Out of 13 crystals that contain ruthenium, which has a formation energy of -0.556 eV/atom, within 0.060 eV/atom? I computed candidates one after another with r2SCAN in the unnamed code. Earlier calculations give the mean nearest-neighbour distance of each candidate:

```
candidate	structure	mean nearest-neighbour distance (Å)
NbRuMo2	P4/mmm	2.729
AlRuO3	cubic perovskite	1.985
Ti4AlRu5	P4/mmm	2.621
RuPSe	P2_1/c	2.393
La2TiRuO6	P4/mmm	2.101
VRu3	P6_3/mmc	2.612
AlRu	WC type	2.547
Co2NiRuSi8	Pmm2	2.310
Al3CoRhRu	Amm2	2.508
Ta2AgRu	I4/mmm	2.833
Al2Ru3Mo3	R32	2.496
Ta5RuW4	P4/mmm	2.778
Al3CoNiRu	P3m1	2.473
```

Going by past results for crystals that contain ruthenium, those with a larger mean nearest-neighbour distance mostly show a higher formation energy, and the candidate is chosen accordingly.

First up: Al3CoNiRu, giving -0.659 eV/atom.

Fell short. Next, Al3CoRhRu, whose mean nearest-neighbour distance is larger at 2.508 Å, gives -0.835 eV/atom.

The result of Al3CoRhRu moved away from the target, so the mean nearest-neighbour distance is only part of the picture. As the value fell short of the target, VRu3, whose mean nearest-neighbour distance is larger at 2.612 Å, was calculated next and gave -0.123 eV/atom.

A linear estimate from the last two points gives a mean nearest-neighbour distance of about 2.549 Å. AlRu (2.547 Å) is nearest and gives -0.515 eV/atom.

That is the one, so no further candidates need to be checked.